The aim was to find the thickness of a film with (110) faces that brings the density of states near the Fermi level of MnRh (CsCl type) to 1.16 states/eV per atom, within 0.02 states/eV per atom. The calculations used LDA in VASP 6.6.1. Runs can be performed at 4.2, 8.4, 12.5 and 16.7 Å, and at no other setting.

The first run, at 16.7 Å, gave 1.00 states/eV per atom.

Starting at the limit of the range, the first run gave too low a value. The remaining settings all lie on one side of it. Of these, 12.5 Å comes next. Its run gives 1.09 states/eV per atom.

A further step in the same direction, to 4.2 Å, gave 1.37 states/eV per atom.

Because the target lies between the results for 4.2 Å and 12.5 Å, we chose 8.4 Å in between. This run gave 1.15 states/eV per atom.

This lies within the tolerance of the target value. No further runs are needed.